The workflow varies the share of Te replaced by Se for CdHgTeS (P3m1). It stops when the calculated lattice parameter c is within 0.01 Å of 7.08 Å. All runs use PET-OMAD-S in UPET 0.3.1. Calculations are restricted to the settings 0, 33.3, 66.7 and 100 %.

The starting setting is 100 %. The calculated value there is 6.90 Å. An extreme setting was used first. Its result is too low. This leaves the settings on one side only. The workflow selects 66.7 % from them and obtains 6.99 Å. A straight line through the last two runs reaches the target at about 33 %. The nearest available setting is 33.3 %. The run at 33.3 % gives 7.08 Å. The target of 7.08 Å is reached within the tolerance. The search stops after three runs.